## Finding the right biaxial strain in the (001) plane for the density of ZrHfTiSiO8 (I-4m2)

To find the biaxial strain in the (001) plane at which ZrHfTiSiO8 (I-4m2) has a density of 5.51 g/cm³ (within 0.01 g/cm³), I did a series of PBE runs with VASP. The set-up only allows runs at -0.8, 0, +0.8 and +1.6 %, so I can't check any intermediate values.

The first run, at 0 %, gave 5.57 g/cm³. Because stretching a crystal usually lowers its density, a value that is too high tells you which side of the range to search. I therefore went to +0.8 % and got 5.51 g/cm³. That falls within the tolerance, so no further runs were needed.